What biaxial strain in the (0001) plane gives C (P6_3/mmc) the wanted density

Target for C (P6_3/mmc): a density of 2.39 g/cm³, within 0.01 g/cm³. I vary the biaxial strain in the (0001) plane and calculate each setting with LDA in CP2K. My calculations are restricted to -1, -0.5, 0, +0.5 and +1 %, so the answer has to come from those runs.

Starting point: -0.5 %, giving 2.36 g/cm³.

Stretching a crystal usually lowers its density. With the current value too low, that points me to -1 %, and the run there gives 2.39 g/cm³.

That is within the tolerance. At -1 % the value is 2.39 g/cm³, reached after two runs.